The volume per atom of TiTa3Co8 (P-4m2) depends on the biaxial strain in the (001) plane. We look for the setting that gives 12.531 Å³, within 0.020 Å³. Each run uses PET-OMat-S in UPET. We restrict the search to the settings we can compute, which are -3, -2, -1 and 0 %.

We start at -1 %. The result is 12.382 Å³. Our current result is too low. Because stretching a crystal usually gives it more volume, we choose 0 % next. That run gives 12.521 Å³. This is close enough. We end the search here.